# The pressure that gives GeSn2C (P-4m2) a chosen lattice parameter c

At which pressure does the lattice parameter c of GeSn2C (P-4m2) reach 5.6139 Å? A deviation of 0.0060 Å is allowed. The runs use PBE in GPAW 26.7.0. The settings at which a calculation may be performed are restricted to 0, 2, 4 and 6 GPa.

Start at 4 GPa. The result is 5.6525 Å. So far the result was too high. It is known that pressure usually shortens the lattice parameters. That pointed to 6 GPa as the next setting. The run gave 5.6150 Å. This result is within the tolerance. In total the search used two runs.